For SiO2 (P4_12_12), we searched for the share of Si replaced by Ge at which the band gap equals 5.562 eV to within 0.100 eV, using PBE as implemented in GPAW 26.7.0. The setting can take only the values 0, 25, 50, 75 and 100 %, and no other values were available for the calculations.

Starting at 25 %, we obtain 4.687 eV. Because the value is too low and one run gives no direction, we made a second run at 50 %. This yields 4.256 eV. Since the last step went the wrong way, the next setting is 0 %, on the opposite side, giving 5.536 eV. With this, the target of 5.562 eV is met within the tolerance, and the search is finished after three runs.